At which biaxial strain in the (111) plane does the volume per atom of Mg4TeSe3 (Pm-3m) come to 21.508 Å³? The tolerance is 0.060 Å³. To answer this, I ran mBEEF calculations in VASP. The set of possible settings is -2, -1, 0, +1 and +2 %, and no others can be run.

The first calculation is at −2 %. The result is 21.149 Å³. So far the result is too low. Since stretching a crystal usually gives it more volume, the next setting should be 0 %. The run with 0 % gives 21.786 Å³.

A straight line through the last two runs reaches the target at about −0.9 %. The nearest available setting is −1 %. It gives 21.467 Å³. This is within the tolerance. The search is complete.